# Screening crystals that contain germanium for a target Debye temperature

This search looks for a crystal with a Debye temperature of 514.6 K, within 10.0 K, among 10 crystals that contain germanium. The Debye temperature is calculated with SevenNet-l3i5 in SevenNet 0.13.0, one candidate at a time. The search uses the known mean atomic mass of each candidate, given below.

```
candidate      structure  mean atomic mass (u)
Hf2SiGeO8            I-4                 48.81
HfSiGe2N4O2           P1                 43.99
HfGeN2O               Cm                 59.03
Pd4Si3Ge              Pm                 72.82
Cd4Si3GeAs4P4         P1                 64.38
Al2Ni9Ge          P4/mmm                 54.57
ZrHfGe2O8            I-4                 45.25
Zn3Si2GeP6          P31m                 42.57
TiVGe4              F222                 64.89
Ge7Pb               Pmm2                 89.45
```

Among crystals that contain germanium, a higher mean atomic mass mostly goes with a lower Debye temperature. The search uses this to choose the next candidate. The search starts with Ge7Pb. The result is 209.6 K. The value falls short of the target. A crystal with a lower mean atomic mass is chosen next: ZrHfGe2O8, at 45.25 u. It gives 523.1 K. This crystal meets the tolerance. The search among candidates is complete.